The aim was a density of 5.764 g/cm³ for HfTi3Si4 (Pm), with a tolerance of 0.006 g/cm³, reached by varying the biaxial strain in the (001) plane. All runs were done in UPET 0.3.1 at the PET-OMat-S level. Runs were available for -1, -0.5, 0, +0.5 and +1 %, and only for these.

The run at 0 % came first and yielded 5.801 g/cm³. It is known that stretching a crystal usually lowers its density. With the value too high, +1 % was chosen next and gave 5.736 g/cm³.

A straight line through the last two runs reached the target at about +0.57 %. The nearest available setting was +0.5 %, which gave 5.768 g/cm³. This lay close enough to 5.764 g/cm³, and the search was ended after three runs.

The runs described above are listed below in the order in which they were carried out.

```
strain (%)  density (g/cm³)
0                     5.801
1                     5.736
0.5                   5.768
```